At which pressure does the volume per atom of HfS2 (rutile) come to 20.59 Å³, within 0.30 Å³? The question is addressed by calculations with PBEsol, carried out in the unnamed code. Because the runs were restricted to -1, 0, 1.8, 4.2, 9, 18, 30, 45 and 60 GPa, intermediate settings are not considered here.

For the first run, at 18 GPa, the value obtained is 19.24 Å³. Given that pressure lowers the volume per atom, and that the present value is too low, the setting 4.2 GPa follows. Its result is 21.23 Å³. The last two runs, joined by a straight line, point to roughly 8.6 GPa. Since 9 GPa is the nearest setting available, it is calculated next and gives 20.42 Å³. With this value inside the tolerance, no further runs are needed.